The question is at which pressure the density of Se (P3_221) reaches 5.484 g/cm³, within 0.010 g/cm³. Calculations with PBE+D3(BJ) in VASP answer it. Runs are available only at 0, 0.5, 1 and 1.5 GPa.

The first setting is 1.5 GPa. It gives 5.660 g/cm³.

The result so far is too high. Since pressure raises the density, the next setting is 1 GPa. It gives 5.574 g/cm³.

A linear estimate from the last two runs puts the target near 0.48 GPa. The closest available setting is 0.5 GPa, which gives 5.477 g/cm³.

This result, 5.477 g/cm³ at 0.5 GPa, meets the target of 5.484 g/cm³. The search needed three runs.